The task is to find the biaxial strain in its plane at which BiSbTe2Se (single layer) has a band gap of 0.64 eV, allowing a deviation of 0.02 eV. To do so, we perform calculations with PBEsol in Quantum ESPRESSO. The calculations can be carried out only at the following settings: 0, +1, +2 and +4 %.

A first calculation is made at 0 %. The result is 0.69 eV.

Since the first run sat at the edge of the available settings and its value was too high, the remaining settings all lie on one side. Of these, +1 % is tried next and gives 0.63 eV. Since this value is close enough to the target of 0.64 eV, the search is complete. It took two runs.